Suppose we need the density of Hf2Ag (I4/mmm) to be 13.04 g/cm³, within 0.02 g/cm³. We find the biaxial strain in the (001) plane that achieves this by calculating with AM05 in SIESTA at one setting after another. The available settings are -1.5, 0, +1.5 and +3 %. Any answer therefore has to be one of these values.

At 0 %, the starting point, the calculation yields 12.92 g/cm³. The result so far is too low. Since stretching a crystal usually lowers its density, the next setting should lie on the side that corrects this, so we ran -1.5 %, which gave 13.05 g/cm³. That is close enough to the target of 13.04 g/cm³, and no further runs were needed. In total the search took two runs.